Using PET-MAD-S 1.6 in UPET 0.3.1, I searched for the pressure at which the calculated volume per atom of Sb2TeS2 (I4/mmm) equals 23.257 Å³ to within 0.100 Å³. Calculations can be carried out only at the following settings: 0, 1.5, 3, 4.5 and 6 GPa.

I began at 3 GPa and obtained 24.237 Å³. It is known that pressure lowers the volume per atom. As my value so far was too high, I moved to 4.5 GPa, where the calculation gave 23.719 Å³. The last two runs, joined by a straight line, point to about 5.8 GPa. At 6 GPa, the closest available setting, I obtained 23.267 Å³. This lies within the tolerance around the target of 23.257 Å³, so I ended the search after three runs.